At which biaxial strain in the (0001) plane does the volume per atom of Hf2Se3S (P3m1) come to 24.3 Å³, within 0.1 Å³? We answered this with PBE+D3(BJ) calculations in GPAW 26.7.0. Only -2, -1, 0, +1 and +2 % are available as settings for the runs.

A first calculation at 0 % yields 23.5 Å³.

The current result is too low. Because stretching a crystal usually gives it more volume, the search moved to +2 %, which gave 24.3 Å³.

The result is close enough to 24.3 Å³, so no further runs were needed.